The target is a volume per atom of 14.47 Å³ for ZrSnPb2O6 (Pmm2), within 0.03 Å³. I varied the biaxial strain in the (001) plane and calculated each setting with WC in SIESTA. I can only run it at -1, 0, +1 and +2 %.

The first run, at 0 %, gives 14.29 Å³. Right now the value is too low. Since stretching a crystal usually gives it more volume, I moved to +2 %. The value there is 14.63 Å³.

A linear estimate through the last two runs points to about +1.1 %. +1 % is the nearest setting available, and it gives 14.46 Å³. This one is within the tolerance. The search is finished.

I have put every run in the table below, in order.

| strain (%) | volume per atom (Å³) |
|---|---|
| 0 | 14.29 |
| 2 | 14.63 |
| 1 | 14.46 |